Among 11 films with (10-10) faces, which has an ionisation energy of 5.162 eV, within 0.040 eV? To find out, we calculated the ionisation energy of one candidate at a time with r2SCAN in VASP. From earlier calculations, the band gap of each candidate is known. We list these values here.

```
candidate          crystal structure              film  band gap (eV)
Cd3TeSe2(10-10)               P6_3mc             7.6 Å           1.46
InN(10-10)                  wurtzite            15.3 Å           0.29
AlGa5N6(10-10)                  P31m            14.3 Å           2.48
InAs(10-10)                 wurtzite             7.4 Å           1.12
KBiS2(10-10)                    R-3m             7.2 Å           0.32
AlAs(10-10)                 wurtzite             7.0 Å           1.94
In6SbAs2P3(10-10)               P31m            19.5 Å           0.84
ZnO(10-10)                  wurtzite             5.6 Å           1.66
CsICl2(10-10)                   R-3m             5.4 Å           2.38
SiC(10-10)                    P6_3mc  10.7 Å, H-capped           2.97
SiO2(10-10)                      R32             4.6 Å           4.44
```

Earlier results for films with (10-10) faces show that those with a larger band gap mostly have a higher ionisation energy. We use this to guide the choice of candidates.

The search begins with SiO2(10-10). Its ionisation energy is 7.398 eV. Since the result is too high, we moved to a smaller band gap and calculated In6SbAs2P3(10-10) (0.84 eV), obtaining 5.003 eV. From the last two results, a straight line suggests a band gap of about 1.08 eV. The nearest candidate still available is InAs(10-10), with 1.12 eV, and its result is 5.142 eV. This crystal is the one we were looking for, and the search ends here.